## Finding the strain along [010] under uniaxial stress that gives TaVN2 (Imm2) a chosen volume per atom

At what strain along [010] under uniaxial stress does TaVN2 (Imm2) reach a volume per atom of 9.45 Å³, to within 0.01 Å³? Calculations with PBEsol in SIESTA answer this. Only the settings -4.5, -3, -1.5 and 0 % are available for runs.

At 0 %, the first value obtained is 9.64 Å³. The current value is too high. It is known that stretching a crystal usually gives it more volume, so -1.5 % is the sensible next step. The run at -1.5 % gives 9.54 Å³. From a straight line through the last two runs, the target should lie near -2.8 %. A run at -3 %, the nearest setting on offer, gives 9.45 Å³. The result lies within the tolerance, which ends the search after three runs.